The question is which pressure gives ThLi2N2 (P-3) a volume per atom of 11.944 Å³, within 0.040 Å³. It is answered by calculations with PBEsol, carried out in the unnamed code. Calculations are available only at the following settings: 0, 3, 6 and 9 GPa.

Starting at 0 GPa, the result is 12.782 Å³. It is known that pressure lowers the volume per atom. With the current value too high, the next run therefore uses 6 GPa and returns 12.196 Å³.

A linear estimate based on the last two runs gives about 8.6 GPa. Taking the nearest available setting, 9 GPa, the result is 11.947 Å³. That is close enough to 11.944 Å³, and no further runs are made. In total three runs were needed.